# Mean nearest-neighbour distance of WS2 (single layer) as a function of strain along a shortest lattice vector under uniaxial stress

The aim here is to find the strain along a shortest lattice vector under uniaxial stress at which WS2 (single layer) has a mean nearest-neighbour distance of 2.4092 Å, give or take 0.0009 Å. Each run uses PBE in GPAW. Runs can be done only at 0, +1.5, +3 and +4.5 %, and at no other settings.

The search opens with a run at 0 %. The result is 2.4199 Å. Run one used an extreme setting, and its value was too high. That leaves settings on one side only, and +1.5 % comes next, giving 2.4155 Å. By a linear estimate from the last two points, the target sits at about +3.6 %. The run at +3 %, the closest available, gives 2.4110 Å. That moved in the right direction, though not far enough. Going on to +4.5 % gives 2.4065 Å. The target of 2.4092 Å lies between what +3 % and +4.5 % give, and those two are neighbours, so no setting remains to try. Neither result is within tolerance. The best available is +3 % with 2.4110 Å, and linear interpolation suggests about +3.6 %.